The question is which of 11 crystals that contain barium has a mean nearest-neighbour distance of 1.9893 Å, within 0.0200 Å. I calculated the mean nearest-neighbour distance for one candidate at a time, with PBEsol+U in VASP 6.6.1. Below is the mean atomic mass of each candidate, known before the search.

```
candidate	mean atomic mass (u)
BaSrTi2O6 (Fm-3m)	41.67
Ba2ZrTiO6 (Amm2)	50.97
Ba3CdP2O (P4/mmm)	86.05
BaZrAl2O6 (R32)	37.85
Ba2TiSnO6 (Fm-3m)	53.72
Ba2TiSnO6 (Amm2)	53.72
BaSrMg4Sb4 (P2/m)	80.92
Ba3MgP2O (P4/mmm)	73.46
Ba3ZnP2O (P4/mmm)	79.33
Ba2FePbO6 (Fm-3m)	63.37
BaHfAl2O6 (R32)	46.58
```

I went by a trend seen in earlier results for crystals that contain barium. Those with a higher mean atomic mass mostly have a larger mean nearest-neighbour distance.

Ba2FePbO6 came first. Its mean nearest-neighbour distance is 2.1513 Å. The result is above the target. I moved to a crystal with a lower mean atomic mass, Ba2TiSnO6 (Fm-3m) with 53.72 u. It comes out at 2.1821 Å. With Ba2TiSnO6 (Fm-3m), the rule of thumb failed. Other factors besides mean atomic mass matter here. As the value was above the target, BaSrTi2O6 was calculated next, having a lower mean atomic mass, 41.67 u. It gave 2.1483 Å. That is too high. So the next candidate has a lower mean atomic mass: BaZrAl2O6, at 37.85 u. It gives 1.9904 Å. The answer is BaZrAl2O6, at 1.9904 Å.